The question is at which biaxial strain in the (001) plane the maximum zone-centre phonon frequency without LO shift of InAlSb2 (I-42d) reaches 313.26 cm⁻¹, within 1.00 cm⁻¹. I answer it with PET-MAD-S 1.6+D3(BJ) calculations in UPET 0.3.1. Only the following settings can be run: 0, +1, +2 and +3 %.

Starting point: +3 %, with a result of 300.07 cm⁻¹. I began at one end of the available settings. The value was too low, so the only settings left to try were on one side, and I continued with +2 %. It gave 304.98 cm⁻¹. From the last two runs, a linear estimate points to about +0.3 %, so I chose 0 % as the nearest available setting. It gives 315.49 cm⁻¹. Somewhere between 0 % and +2 % the result should pass the target. At +1 %, inside that range, I get 310.02 cm⁻¹. The search ends without a match. Between the neighbouring settings 0 % and +1 % the result crosses 313.26 cm⁻¹, but neither run is within tolerance. I record 0 % as the closest, with 315.49 cm⁻¹, and estimate by straight-line interpolation that 313.26 cm⁻¹ would be reached at about +0.4 %.